Calculations with r2SCAN in VASP were used to establish at which biaxial strain in the (0001) plane the density of Ba2TeS (R-3m) comes to 4.72 g/cm³, with a tolerance of 0.01 g/cm³. Only the settings -1.5, -0.75, 0, +0.75 and +1.5 % can be used for the runs.

An initial calculation at −0.75 % resulted in 4.76 g/cm³. It is known that stretching a crystal usually lowers its density. Because the current value is too high, +0.75 % was chosen next, and it yielded 4.68 g/cm³.

Joining the last two results by a straight line puts the target at roughly 0.00 %. At 0 %, the nearest available setting, the result was 4.72 g/cm³. This lies within the tolerance, and the search was completed.